### Identification of a crystal with a prescribed minimum direct gap among crystals of space group I4/mmm

Among 14 crystals of space group I4/mmm, the one with a minimum direct gap of 3.93 eV, within 0.10 eV, is sought. The minimum direct gap is calculated for one candidate at a time with PBE in CP2K 2026.2. The formation energy of each candidate, known from earlier calculations, is listed in the following table.

| candidate | formation energy (eV/atom) |
|---|---|
| Sc3In2N5 | -1.0485 |
| Li2MgNb2O7 | -2.3873 |
| Ta2PbAs2O9 | -1.8192 |
| K2PdH4 | -0.2926 |
| Ba2PbO4 | -1.9781 |
| Na2HgSe2 | -0.7584 |
| Y2Ga3N5 | -0.6344 |
| Sr4Sb2O | -1.5639 |
| Ca4Sb2O | -1.6278 |
| Na3Li2F5 | -2.7608 |
| Pb5Te4Se | -0.4319 |
| Y2InN3 | -1.0883 |
| Sr3Hf2O7 | -3.2997 |
| RbAgO | -0.7674 |

Candidates were chosen with reference to earlier results for crystals of space group I4/mmm, which show that a higher formation energy mostly goes with a smaller minimum direct gap.

The calculation for RbAgO, chosen as the first candidate, gives 1.46 eV. With the result below the target, Li2MgNb2O7 is selected next for its lower formation energy of -2.3873 eV/atom. This yields 2.08 eV. A crystal with a lower formation energy is required because the result lies below the target. Sr3Hf2O7, with a formation energy of -3.2997 eV/atom, is calculated next and gives 3.99 eV. This is within the tolerance of the target, 3.93 eV, and this crystal is therefore identified as the one sought. The search ended after three runs.